A crystal with a chosen band gap among crystals of space group C2/m

The question is which of 11 crystals of space group C2/m has a band gap of 2.516 eV, to within 0.100 eV. We answer it with PBEsol calculations in SIESTA, one candidate at a time.

For each candidate, the formation energy is known from earlier calculations and appears in the table below.

```
candidate,formation energy (eV/atom)
TaW3Si8,-0.47
ScAlO3,-3.39
FeCo2,0.03
MgGeO3,-2.16
LuGaO3,-2.79
Ti2Mo5,-0.12
SnPb3,0.00
ZrHf2SnO8,-3.18
Na2MgSnSe4,-0.96
Sc2Sn2O7,-2.41
Al6C5,0.26
```

The choice follows a trend from earlier results for crystals of space group C2/m: those with a higher formation energy mostly show a smaller band gap.

We start with Ti2Mo5, whose band gap comes out at 0.000 eV. The value falls short of the target, and we choose Sc2Sn2O7, whose formation energy is lower at −2.41 eV/atom. It gives 2.489 eV. This crystal therefore matches the target of 2.516 eV, and the search stops after two runs.